Which of the crystals that contain oxygen has the wanted band gap

Which of 10 crystals that contain oxygen has a band gap of 1.0 eV, within 0.1 eV? Candidates are calculated one at a time with vdW-DF-C09 in SIESTA. Relaxation of the structures was done separately, with HSE06, ahead of these runs.

Below, each candidate with its mean atomic mass, which is known beforehand.

| candidate | mean atomic mass (u) |
|---|---|
| Ca2PtO4 (Pbam) | 48.46 |
| TiSi3O8 (P3m1) | 21.68 |
| SiO2 (P3_221) | 20.03 |
| SnO2 (rutile) | 50.24 |
| ZrO2 (rutile) | 41.07 |
| TiSiO4 (P6_3mc) | 23.32 |
| ScVO4 (I4_1/amd) | 26.65 |
| ZrSnO4 (I4_1md) | 45.66 |
| TiO2 (Pbcn) | 26.62 |
| ZrSn3O8 (Immm) | 47.95 |

For crystals that contain oxygen, past results show a higher mean atomic mass usually together with a smaller band gap. Candidates are picked accordingly.

A first calculation on SnO2 returns 0.8 eV. Too low. Next is Ca2PtO4, which has a lower mean atomic mass (48.46 u), giving 1.0 eV. Found it. This crystal meets the tolerance after two runs.